A target band gap among crystals of space group R-3

The aim is to find, among 11 crystals of space group R-3, a crystal whose band gap comes to 2.79 eV within 0.20 eV. The band gap of one candidate at a time is calculated with PBEsol in the unnamed code.

Earlier calculations give the shortest interatomic distance of each candidate, and these values are listed in the following table.

```
candidate  shortest distance (Å)
CdTiO3                     1.879
MnSnF6                     1.982
ZnSnO3                     2.024
Ba2TaBiO6                  1.993
CaSnS3                     2.546
LiNbO3                     1.886
MgSnO3                     2.039
CaSnF6                     1.977
Al2O3                      1.837
MnZnF6                     1.822
Mo3Se4                     2.523
```

Earlier results for crystals of space group R-3 show that those with a larger shortest interatomic distance mostly have a smaller band gap, and this guided the choice of candidates.

A first calculation, for Ba2TaBiO6, returns 2.46 eV. Being below the target, this calls for a smaller shortest interatomic distance. The next candidate is therefore MnSnF6, whose shortest interatomic distance of 1.982 Å leads to 2.71 eV. That result matches the target of 2.79 eV, so this crystal is the one that was sought.